Question: at which strain along [0001] under uniaxial stress does the mean nearest-neighbour distance of Ti3GeO8 (P312) reach 1.7775 Å, within 0.0006 Å? Calculations with PET-OMat-S+D3(BJ) in UPET are used to answer it. Only the following settings can be checked: -4.5, -3, -1.5 and 0 %.

The first run, at 0 %, gives 1.7888 Å. The value so far is too high. Since stretching a crystal usually moves its atoms apart, the next run moves to -1.5 %, which gives 1.7848 Å.

A straight line through the last two runs reaches the target at about -4.2 %. The nearest available setting is -4.5 %, which gives 1.7777 Å. The result meets the target (1.7775 Å) within tolerance. Search complete.